Task: among 9 crystals with the antifluorite structure, find one whose elastic constant C12 is 50 GPa, within 2 GPa. The elastic constant C12 comes from PBEsol calculations in VASP 6.6.1, done one at a time.

For each candidate, the formation energy is already known from previous calculations. The table lists these values.

<table>
<tr><th>candidate</th><th>formation energy (eV/atom)</th></tr>
<tr><td>Ca2Ge</td><td>−0.61</td></tr>
<tr><td>Rb2Se</td><td>−1.06</td></tr>
<tr><td>In2Pd</td><td>−0.41</td></tr>
<tr><td>Ag2Pb</td><td>0.33</td></tr>
<tr><td>Rh2Bi</td><td>0.17</td></tr>
<tr><td>Hg2Ge</td><td>0.16</td></tr>
<tr><td>In2Cu</td><td>−0.03</td></tr>
<tr><td>In2Si</td><td>0.22</td></tr>
<tr><td>Na2O</td><td>−1.24</td></tr>
</table>

The search relies on a trend seen in earlier results for crystals with the antifluorite structure. Those with a higher formation energy mostly have a higher elastic constant C12.

1. The first candidate is Ag2Pb. Its elastic constant C12 comes out as 64 GPa.
2. Too high. The search moves to a lower formation energy and takes Hg2Ge (0.16 eV/atom). Its result is 50 GPa.

The result meets the target value 50 GPa. This crystal is the one sought, found after two runs.